### Control of the maximum zone-centre phonon frequency without LO shift of K2PdC2 (P-3m1) through the strain along [0001] under uniaxial stress

At what strain along [0001] under uniaxial stress does the maximum zone-centre phonon frequency without LO shift of K2PdC2 (P-3m1) come to 1768.33 cm⁻¹, within 4.00 cm⁻¹? Calculations with PBE in VASP provide the answer. I could run the calculations only at the following settings: -1.2, 0, +1.2 and +2.4 %.

I began at 0 %, which gave 1815.62 cm⁻¹. Too high a value and no indication of direction led to a second run, at +1.2 %, which yielded 1789.08 cm⁻¹.

A straight line through the last two runs reaches the target at about +2.1 %. The nearest available setting is +2.4 %, and it gave 1766.50 cm⁻¹. The result meets the target of 1768.33 cm⁻¹ within the tolerance, which ended the search after three runs.